Goal: a density of 7.00 g/cm³ for Co3Ir2Si10 (R-3m), within 0.01 g/cm³, set by biaxial strain in the (010) plane. All runs are PBEsol calculations in the unnamed plane-wave code. Permitted settings for the runs are -2.4, -1.6, -0.8 and 0 %. Intermediate values are not available.

The first run, at 0 %, gives 6.88 g/cm³. Stretching a crystal usually lowers its density. As the value is too low, -0.8 % is the next setting to try. It gives 6.93 g/cm³.

The last two runs, joined by a straight line, meet the target at roughly -1.92 %. The next run is at -1.6 %: 6.98 g/cm³. Continuing in the same direction to -2.4 % gives 7.04 g/cm³. Look at -2.4 % and -1.6 %. No other setting lies between them. The target of 7.00 g/cm³ falls between their results. But both results miss the tolerance. So the search ends with -1.6 % as the closest, at 6.98 g/cm³. Drawing a straight line between the two results gives about -1.87 %.